For NbAsP (C2/m), the aim is a work function of 3.808 eV, within 0.010 eV. The question is what thickness of a film with (100) faces gets there, and PBEsol calculations in GPAW answer it. Here the choice is restricted: a run can be set up at 4, 7.9, 11.9 and 15.8 Å, but nowhere else.

Starting at 4 Å, the calculation gives 4.135 eV. With the first run at a limit of the range and its value too high, the remaining candidates all lie on one side. Trying 7.9 Å next gives 3.809 eV. Close enough: the search is complete.